### Screening crystals of space group C2/m by minimum direct gap

The question is which of 10 crystals of space group C2/m has a minimum direct gap of 1.0 eV, within 0.1 eV. The minimum direct gap is calculated for one candidate at a time with PBE in ABINIT 10.8.3.

The formation energy of each candidate is known from earlier calculations and is listed below.

```
candidate  formation energy (eV/atom)
Y6ScGaN8                      -1.4642
NaTi2BiO6                     -2.3932
TiO2                          -3.0568
GaBiO3                        -1.3239
Al2O3                         -2.9675
Li2ScAsS4                     -1.1822
Cs4AgF5                       -2.2707
YTaO4                         -3.2041
Sr2HfSnO6                     -2.7621
Sc2AlN3                       -1.6142
```

Among crystals of space group C2/m, the formation energy and the minimum direct gap have mostly moved in opposite directions in earlier results: where the formation energy is higher, the minimum direct gap is usually smaller. The search uses this as a guide.

First candidate: NaTi2BiO6, with a minimum direct gap of 2.9 eV.

That is too high, so the next candidate should have a higher formation energy: Y6ScGaN8, with -1.4642 eV/atom. It gives 0.7 eV.

A straight line through the last two results puts the target at a formation energy of about -1.5909 eV/atom. Of those left, Sc2AlN3 comes nearest (-1.6142 eV/atom). It gives 1.0 eV.

This is the crystal that was looked for, so the search ends here.